## Finding a wanted density among crystals of space group Fm-3m

My question here is which of 11 crystals of space group Fm-3m reaches a density of 8.959 g/cm³, with a tolerance of 0.200 g/cm³. I answered it by calculating candidates one after another with PBEsol in GPAW 26.7.0.

I list here the mean atomic mass of the candidates, a quantity already available for all of them.

```
candidate  mean atomic mass (u)
CsKBi2O6                  68.60
Ca2ZrSnO6                 38.61
SrIrPb2O6                 79.02
Rb2PtCl6                  64.30
NbW3                     161.11
LaAl2BiO6                 49.78
KNa2VF6                   25.00
Na6CdBr8                  59.31
Rb2BiAsO6                 55.08
FeCu7                     62.58
Ca2ScReO6                 40.73
```

In earlier results for crystals of space group Fm-3m, the mean atomic mass and the density have mostly risen together, a higher mean atomic mass going with a higher density. I follow this trend in picking the next candidate.

A first calculation, for Rb2PtCl6, gives 3.997 g/cm³. Since the value falls short of the target, the next candidate should have a higher mean atomic mass. I chose SrIrPb2O6 (79.02 u) and obtained 8.828 g/cm³. This is the crystal I was looking for, so the search ends here, after two runs.